We search 9 crystals of four elements for an effective electron mass of 0.6 mₑ, within 0.1 mₑ, running LDA in Quantum ESPRESSO for one candidate at a time. All structures used here come from a prior relaxation with r2SCAN.

Earlier calculations give the following values of minimum direct gap for the candidates:

| candidate | minimum direct gap (eV) |
|---|---|
| Pb5Te2SeS2 (I4mm) | 0.6 |
| Ca2H3NO6 (P-62m) | 3.4 |
| Si2Sn2SO7 (Cm) | 0.9 |
| CsPbI2Br (P4/mmm) | 1.3 |
| LaYAl2O6 (I-42m) | 3.6 |
| Ba2TiPbO6 (P4/mmm) | 1.2 |
| Mg3Cd3Te5Se (P3m1) | 0.5 |
| MgScGaO4 (R3m) | 3.3 |
| NaCNO (R3m) | 4.4 |

We choose candidates with one rule in mind: in earlier results for crystals of four elements, those with a larger minimum direct gap mostly had a larger effective electron mass.

For MgScGaO4, the first crystal calculated, the effective electron mass is 0.4 mₑ.

Because the result is too low, LaYAl2O6 is calculated next. Its minimum direct gap of 3.6 eV is larger, and it yields 0.6 mₑ.

The value is within the tolerance, so the search ends with this crystal after two runs.